Screening crystals of four elements for a target maximum zone-centre phonon frequency without LO shift

The goal is a crystal with a maximum zone-centre phonon frequency without LO shift of 395.0 cm⁻¹, within 30.0 cm⁻¹, from a pool of 10 crystals of four elements. Calculations with PET-OMAD-S, run in UPET, check the candidates one by one. The mean atomic mass of every candidate is already known and listed below.

```
candidate	structure	mean atomic mass (u)
Al2GaSbAs2	I-4m2	65.88
HfMoO4F2	Pmmm	47.05
Na2CdSnTe4	I-42m	98.44
TiTaVC2	R3m	60.76
Ca3Nb4Pb3S16	C2/m	62.55
YSc3InN5	Cm	40.86
AlGa5PN5	P3m1	39.72
CsTi2PC	P4mm	54.33
Cd3SnTe2Se2	C2/m	108.64
Y2AlBN4	Pmm2	33.95
```

A pattern from earlier results for crystals of four elements helps here: those whose mean atomic mass is higher mostly have a maximum zone-centre phonon frequency without LO shift that is lower.

Calculated first, HfMoO4F2 yields a maximum zone-centre phonon frequency without LO shift of 900.8 cm⁻¹. The result is too high. Aiming lower, we pick a candidate with a higher mean atomic mass, namely Na2CdSnTe4 with 98.44 u, and obtain 188.6 cm⁻¹. The value falls short, which calls for a lower mean atomic mass. Next comes Al2GaSbAs2, with 65.88 u, and it yields 353.9 cm⁻¹. A linear estimate from the last two results points to a mean atomic mass near 57.78 u. The closest remaining candidate is TiTaVC2, with 60.76 u, and its result is 670.1 cm⁻¹. A straight line through the last two results puts the target at a mean atomic mass of about 65.21 u. Of the crystals left, Ca3Nb4Pb3S16 comes nearest, at 62.55 u, and gives 476.0 cm⁻¹. After five runs, the search stops here. The pattern in the data, together with the rule behind the search, places the wanted mean atomic mass somewhere between 62.55 u and 65.88 u. None of the remaining candidates lies in that interval, and the best result so far is 353.9 cm⁻¹, for Al2GaSbAs2.